Data on TaNbV2Si4 (Pmmm): pressure and the resulting lattice parameter a

Runs with PBEsol in GPAW 26.7.0 are used to find the pressure at which TaNbV2Si4 (Pmmm) has a lattice parameter a of 3.2898 Å, to within 0.0070 Å. Calculations are available only at the following settings: 0, 4, 8 and 16 GPa.

The first setting tried is 0 GPa, and the value there is 3.3577 Å. As the result to date is too high, and because pressure usually shortens the lattice parameters, the search moves to 4 GPa. This gives 3.3339 Å. On a straight line through the two latest runs, the target falls at about 11.4 GPa. At 8 GPa, the nearest setting, the value is 3.3126 Å. A linear estimate based on the last two runs gives about 12.3 GPa. Taking the nearest available setting, 16 GPa, the result is 3.2758 Å. No setting meets the tolerance. The neighbouring settings 8 GPa and 16 GPa give results on either side of the target of 3.2898 Å, but neither is close enough. The nearer is 16 GPa, at 3.2758 Å, and linear interpolation between the two places the target at about 13.0 GPa.